Step by step: choosing the biaxial strain in the (100) plane for a wanted mean nearest-neighbour distance in HfTa2Ge6 (C222)

In this example we wanted to know at which biaxial strain in the (100) plane the mean nearest-neighbour distance of HfTa2Ge6 (C222) reached 2.6454 Å, within 0.0040 Å. We answered this with r2SCAN calculations in VASP. We restricted ourselves to -3, -2, -1 and 0 %, because no calculations could be carried out at any other setting.

Our first run was at 0 %. It gave 2.6762 Å. At this point the value was too high. We knew that stretching a crystal usually moves its atoms apart, so we chose -2 % as the next setting, on the side that this pointed to. It gave 2.6327 Å.

Using a linear estimate from the last two runs, we expected the target at about -1.4 %. The run at -1 %, the nearest available setting, gave 2.6545 Å. The results for -2 % and -1 % lay on either side of the target of 2.6454 Å, but each was outside the tolerance. Because -2 % and -1 % were adjacent settings, the search stopped here. The nearest result came from -1 %, at 2.6545 Å. Interpolating linearly, we found that the target would be met at about -1.4 %.